# Finding the share of Zn replaced by Mg that gives Zn5CdO6 (R3) a target lattice parameter a

At which share of Zn replaced by Mg does the lattice parameter a of Zn5CdO6 (R3) reach 5.78 Å, within 0.01 Å? You answer this with PBEsol calculations in VASP. You can run the calculation only at 0, 20, 60, 80 and 100 %.

Run one uses 0 % and returns 5.72 Å.
The first value is too low, and the setting behind it already lies at the edge of the range. The remaining candidates all lie on one side, and 20 % comes next. It yields 5.73 Å.
The direction is right and the step too small. A run at 80 %, further on, gives 5.76 Å.
The value moved toward the target but did not reach it. You continue to 100 % and get 5.78 Å.
That meets the target within the tolerance. The search ends here, after four runs.